### A target maximum zone-centre phonon frequency without LO shift among crystals that contain indium

Which of 9 crystals that contain indium has a maximum zone-centre phonon frequency without LO shift of 588 cm⁻¹, within 20 cm⁻¹? To find out, we calculate the maximum zone-centre phonon frequency without LO shift with LDA in VASP for one candidate after another. For each candidate, the bulk modulus from earlier calculations is as follows.

| candidate | bulk modulus (GPa) |
|---|---|
| GaIn2Sb3 (Imm2) | 49 |
| InAg3 (Cu3Au type) | 120 |
| YScInN3 (P3m1) | 198 |
| GaInSb2 (P3m1) | 50 |
| Al2InP3 (I-4m2) | 83 |
| ScAlGaInO6 (R3) | 216 |
| LiInTeO (Pmm2) | 40 |
| InRh (CsCl type) | 191 |
| InBN2 (P-4m2) | 233 |

Earlier results for crystals that contain indium show that those with a higher bulk modulus mostly have a higher maximum zone-centre phonon frequency without LO shift. This guides the choice of the next candidate.

First we calculate InBN2, which gives 897 cm⁻¹. Since the result exceeds the target, the next choice is InRh, whose bulk modulus of 191 GPa is lower. It yields 184 cm⁻¹. A straight line through the last two results puts the target at a bulk modulus of about 215 GPa. Of the remaining candidates, ScAlGaInO6 comes nearest (216 GPa), and it gives 685 cm⁻¹. From a linear estimate based on the last two results, the target should lie at a bulk modulus of roughly 211 GPa. We take YScInN3, whose bulk modulus of 198 GPa is nearest, and get 599 cm⁻¹. The search therefore ends with this crystal.